For Sc2TaNbO8 (P2), which strain along [001] under uniaxial stress gives a minimum direct gap of 3.751 eV within 0.005 eV? Calculations with PBEsol in Quantum ESPRESSO decide. Restriction: the setting is limited to -2.25, -1.5, -0.75 and 0 %.

The first run is at 0 % and gives 3.717 eV.

The starting setting was at one end of the range, and it fell short. Hence only settings on the opposite side are left, and −0.75 % is tried next, giving 3.752 eV.

The target is 3.751 eV, and this result is within the tolerance. Total: two runs.